### Selecting among crystals that contain fluorine by mean nearest-neighbour distance

Which of 14 crystals that contain fluorine has a mean nearest-neighbour distance of 2.292 Å, within 0.040 Å? The mean nearest-neighbour distance is calculated with PBE+D3 in CP2K, one candidate at a time. The table below lists the mean atomic mass of every candidate, known beforehand.

| candidate | structure | mean atomic mass (u) |
|---|---|---|
| BaIF | half-Heusler | 94.41 |
| Ca2SnPbF8 | P4mm | 46.50 |
| GePbF8 | C2/m | 43.18 |
| CaF2 | fluorite | 26.02 |
| Ba3Mg2ZnB3O9F3 | R3 | 36.16 |
| RbNa3F4 | Imma | 28.80 |
| SrCaI2F2 | R-3m | 69.92 |
| CaMgF4 | P4/mmm | 23.40 |
| BiPF10 | P-1 | 35.83 |
| CdHgPF | P-6m2 | 90.74 |
| K4HF3 | P4/mmm | 26.80 |
| AlPbS2F | P4/mmm | 63.46 |
| AsPF10 | P-1 | 24.66 |
| AgF | rock salt | 63.43 |

Guide for the search: in earlier results for crystals that contain fluorine, a higher mean atomic mass mostly came with a larger mean nearest-neighbour distance.

The calculation for CdHgPF, the first candidate, gives 2.493 Å. The result is too high. With a lower mean atomic mass of 69.92 u, SrCaI2F2 is next and gives 2.809 Å. Against the rule of thumb, SrCaI2F2 moved the value away from the target. The mean atomic mass alone does not decide the outcome. Since the value exceeded the target, the next candidate was chosen with a lower mean atomic mass. The calculation for GePbF8 (43.18 u) yielded 1.908 Å. A straight line through the last two results puts the target at a mean atomic mass of about 54.58 u. Of the remaining candidates, Ca2SnPbF8 comes nearest, at 46.50 u, and gives 2.286 Å. This crystal is the one sought, and the search ends.